**Adjustment of biaxial strain in the (100) plane to meet a mean nearest-neighbour distance specification for Ti4TaC5 (I4/mmm)**

Question: at which biaxial strain in the (100) plane does the mean nearest-neighbour distance of Ti4TaC5 (I4/mmm) reach 2.1454 Å, within 0.0020 Å? Calculations with PET-MAD-S 1.6 in UPET are used to answer it. Runs are available only at -0.8, 0, +0.8 and +1.6 %.

First, at +0.8 %: 2.1734 Å.

So far the value is too high, and stretching a crystal usually moves its atoms apart. On that basis -0.8 % is next. Outcome: 2.1458 Å. This lies within tolerance of the target of 2.1454 Å, and the search ends after two runs.